Using UPET 0.3.1 with PET-MAD-S 1.6, we vary the biaxial strain in the (100) plane for NiPtSiGe (Pmn2_1) until its mean nearest-neighbour distance comes to 2.3790 Å, within 0.0004 Å. The setting can take the values 0, +0.8, +1.6 and +2.4 %, and runs at intermediate settings are not possible.

The first run, at 0 %, gives 2.3703 Å.

The current result is too low, and stretching a crystal usually moves its atoms apart. The search accordingly continues with +0.8 % and obtains 2.3727 Å.

The straight line through the last two results meets the target at roughly +2.90 %. Running at the nearest setting, +2.4 %, gives 2.3792 Å.

The result is close enough to 2.3790 Å, and no further runs are needed.